The question addressed was at which biaxial strain in the (010) plane the volume per atom of PtMo (Pmma) attains 14.57 Å³, within 0.02 Å³. It was answered by PBEsol calculations performed with the unnamed code. Calculations can be performed only at the following settings: -2.4, -1.6, -0.8 and 0 %.

Initially, 0 % was used, and 14.88 Å³ was obtained.

A value that is too high has been obtained up to this point. Since stretching a crystal usually gives it more volume, the setting −0.8 % is selected next, and the result is 14.72 Å³.

The last two results, joined by a straight line, place the target at about −1.55 %. At −1.6 %, the nearest setting available, 14.58 Å³ was obtained.

The target of 14.57 Å³ is thus met within the tolerance, and the search is ended after three runs.